**Selection of crystals of space group C2/c that contain nitrogen by bulk modulus**

Which of 8 crystals of space group C2/c that contain nitrogen has a bulk modulus of 228.0 GPa, within 8.0 GPa? The bulk modulus is calculated for one candidate at a time with PET-MAD-S 1.6 in UPET 0.3.1.

Earlier calculations give the following volumes per atom for the candidates.

| candidate | volume per atom (Å³) |
|---|---|
| RbReN2F2 | 17.383 |
| Lu3InN4 | 12.994 |
| ScInN2 | 11.940 |
| CsReN2F2 | 19.443 |
| Hf3NbN4 | 11.479 |
| YScAlN3 | 11.644 |
| ScAlGaN3 | 9.680 |
| HfTi2CN2 | 10.559 |

The choice is guided by earlier results for crystals of space group C2/c that contain nitrogen, in which the bulk modulus is mostly lower where the volume per atom is larger.

Starting with RbReN2F2, the result is 36.6 GPa. Since the value is too low, ScAlGaN3 follows, with its smaller volume per atom of 9.680 Å³. The result is 229.4 GPa. The search ends here, as this crystal fulfils the requirement.